### Which biaxial strain in the (0001) plane gives the wanted density for PdTe (NiAs type)

The density of PdTe (NiAs type) should come to 8.830 g/cm³, within 0.010 g/cm³. The question is which biaxial strain in the (0001) plane achieves this. Runs with r2SCAN in the unnamed code are used to find out. The search is limited to -0.75, 0, +0.75 and +1.5 %. Runs cannot be made at any other setting.

At 0 %, the first calculation gives 8.938 g/cm³. The value so far is too high. It is known that stretching a crystal usually lowers its density. The next setting is therefore +1.5 %. It gives 8.804 g/cm³. The results at 0 % and +1.5 % bracket the target. So +0.75 %, which lies between, is tried next. It gives 8.873 g/cm³. The search ends without a match. The results for +0.75 % and +1.5 % bracket 8.830 g/cm³. No setting lies between them. Neither is close enough. The best is +1.5 %, which gives 8.804 g/cm³. A line through both results crosses the target near +1.22 %.